Screening crystals that contain tantalum by effective electron mass

We have 14 crystals that contain tantalum. We want one with an effective electron mass of 1.784 mₑ, give or take 0.060 mₑ. Each candidate is calculated in turn with PBEsol in VASP.

Earlier calculations give the minimum direct gap of each candidate. The table lists these values.

```
candidate                  minimum direct gap (eV)
Y3Ta2Al3O14 (C2)                               3.6
NaTaO3 (P4/mbm)                                2.6
Ta2CuAgO6 (R32)                                0.8
TaAgO3 (cubic perovskite)                      2.1
KNaTaNbO6 (Pmmm)                               1.9
LaTaO4 (Cmc2_1)                                3.4
YTaO4 (P2_1)                                   3.3
TaAlO4 (C2/c)                                  3.3
LuYTa2O8 (P2)                                  4.4
Sr2LaTaO6 (Pmm2)                               2.6
Ca2TaBiO6 (C2/m)                               2.4
NaTa3O8 (Pmmn)                                 3.1
RbLiTa2O6 (Pmm2)                               2.2
Ba2TaBiO6 (Pmm2)                               2.3
```

Among crystals that contain tantalum, a larger minimum direct gap mostly goes with a larger effective electron mass. Earlier results show this. It guides which candidate to try next.

First candidate: Ca2TaBiO6, with an effective electron mass of 0.475 mₑ. We are below the target. We pick a crystal with a larger minimum direct gap. That is LuYTa2O8, with 4.4 eV, and it gives 1.753 mₑ. This crystal is the one sought. The search took two runs.